Using RPBE+D4 in VASP, the density is calculated for candidates from a set of 8 crystals that contain oxygen, one after another, until one reaches 6.6 g/cm³ within 0.3 g/cm³. The following table gives the known mean atomic mass of every candidate.

| candidate | mean atomic mass (u) |
|---|---|
| Sr3SnO (Pm-3m) | 80 |
| SiO2 (P4_12_12) | 20 |
| FeO (rock salt) | 36 |
| KTaO3 (cubic perovskite) | 54 |
| HfO2 (fluorite) | 70 |
| ZnO (wurtzite) | 41 |
| HfO2 (P2_1/c) | 70 |
| CaO (rock salt) | 28 |

For crystals that contain oxygen, earlier results show a general trend: where the mean atomic mass is higher, the density is mostly higher. This trend guides the choice.

The first candidate is HfO2 (P2_1/c), whose density comes out as 10.1 g/cm³. The result lies above the target, so the search turns to ZnO, whose mean atomic mass of 41 u is lower. Its calculated value is 5.6 g/cm³. A straight line through the last two results places the target at a mean atomic mass of about 47 u. Of the remaining candidates, KTaO3 comes nearest, with 54 u, and it gives 6.8 g/cm³. That result is within the tolerance, so this is the crystal that was sought.